Target: a minimum direct gap of 1.5 eV, within 0.1 eV, among 8 crystals that contain zinc. Calculations run one candidate at a time, with r2SCANh in the unnamed code. Geometries come from an earlier relaxation with PBEsol.

Each candidate is listed with its mean atomic mass, which is already known.

| candidate | structure | mean atomic mass (u) |
|---|---|---|
| Mg3ZnO4 | P4/mmm | 25.3 |
| Mg3Zn2O5 | I4/mmm | 28.4 |
| Mg3Zn2Se5 | I4/mmm | 59.9 |
| ZnSnAsP | I2_12_12_1 | 72.5 |
| Zn2CdHg2Te5 | Imm2 | 128.2 |
| MgZn3O4 | P3m1 | 35.6 |
| Mg3Zn2S5 | I4/mmm | 36.4 |
| Zn3SnO4 | Cm | 47.4 |

Earlier results for crystals that contain zinc show that those with a higher mean atomic mass mostly have a smaller minimum direct gap. This guides the choice.

1. The first candidate is ZnSnAsP. Its minimum direct gap comes out as 1.3 eV.
2. That is below the target, so the next candidate should have a lower mean atomic mass: Mg3Zn2Se5, whose mean atomic mass is 59.9 u. It gives 1.5 eV.

The search ends here, with this crystal as the answer.